The question is at which strain along [111] under uniaxial stress the maximum zone-centre phonon frequency without LO shift of MgSe (rock salt) reaches 198.8 cm⁻¹, within 0.6 cm⁻¹. Calculations with PBEsol in the unnamed plane-wave code are used to answer it. The accessible settings are limited to -4.5, -3, -1.5 and 0 %, and the answer is therefore confined to these values.

A first calculation was made at 0 %. It gave 189.5 cm⁻¹.

Since the first run already sat at the end of the range and fell short of the target, the only settings left to test are on the opposite side. Setting -1.5 % was taken next and gave 194.1 cm⁻¹.

A linear estimate from the last two results places the target near -3.0 %. The run at -3 %, the closest setting available, gave 198.4 cm⁻¹.

The target is thus met within the tolerance, and the search concludes.